Which of 11 crystals of space group R-3c has a minimum direct gap of 4.72 eV, within 0.20 eV? The minimum direct gap is calculated with SCAN in VASP 6.6.1, one candidate at a time.

Before the search, we gather the volume per atom of each candidate from earlier calculations into a table.

```
candidate  volume per atom (Å³)
LuYO3                      13.9
MgCO3                       9.1
LaScO3                     13.3
Ga2O3                       9.7
Al2O3                       8.4
In2O3                      12.7
LaAlO3                     10.8
Cs6Br4O                    43.0
LiNbO3                     10.8
NaNO3                      11.8
LaLuO3                     14.7
```

Earlier calculations on crystals of space group R-3c show that the minimum direct gap mostly decreases as the volume per atom increases. This rule, which we apply only to crystals of space group R-3c, guides the choice. We start with NaNO3. The calculation gives 3.80 eV. Since the value is too low, we look for a smaller volume per atom. MgCO3, at 9.1 Å³, gives 6.34 eV. We are above the target, so we move to LaAlO3, with a larger volume per atom of 10.8 Å³. Its result is 4.53 eV. Since this crystal meets the target, the search is finished after three runs.